## Maximum zone-centre phonon frequency without LO shift as a selection criterion for crystals of space group F-43m

Problem: from 12 crystals of space group F-43m, find a crystal with a maximum zone-centre phonon frequency without LO shift of 752 cm⁻¹ (tolerance 20 cm⁻¹). The maximum zone-centre phonon frequency without LO shift is computed with MACE-MPA-0 in MACE 0.3.16 for one candidate at a time.

For all candidates the mean atomic mass is known in advance:

| candidate | mean atomic mass (u) |
|---|---|
| TiTaCuRu | 98.36 |
| AlNiCuRu | 62.57 |
| TaAlAgIr | 127.01 |
| Li5BiO | 37.10 |
| NbAlCuPt | 94.63 |
| Fe2CoGe | 60.81 |
| ZnCr4FeS8 | 41.83 |
| Cr4InAuSe8 | 82.25 |
| K2ZrNiO4 | 36.51 |
| MgAu4Sn | 155.15 |
| LiScIr4O8 | 67.77 |
| CoAg2Sn | 98.35 |

For crystals of space group F-43m, earlier results suggest that a higher mean atomic mass usually comes with a lower maximum zone-centre phonon frequency without LO shift, so the choice follows that trend.

We start with AlNiCuRu, which gives 279 cm⁻¹. A candidate with a lower mean atomic mass should bring the value up. The next one is K2ZrNiO4, whose mean atomic mass is 36.51 u, and it gives 909 cm⁻¹. A linear estimate places the target near a mean atomic mass of 43.00 u. The next candidate is ZnCr4FeS8 (41.83 u), the closest of those remaining, with a result of 352 cm⁻¹. This is too low, so a crystal with a lower mean atomic mass is taken next: Li5BiO, with 37.10 u. It gives 751 cm⁻¹. The search ends here after four runs: this crystal meets the target.